Target for BeTe (zinc blende): volume per atom of 22.1 Å³, tolerance 0.1 Å³. The setting varied is biaxial strain in the plane normal to [111]. Calculations use PBE in the unnamed plane-wave code. The available settings are -2.5, -2.08, -1.67 and 0 %, and no others can be run.

At 0 % the result is 22.7 Å³.

As stretching a crystal usually gives it more volume, a value that is too high calls for a step toward -1.67 %. That run gives 22.1 Å³.

The target is met within tolerance after two runs. No further runs.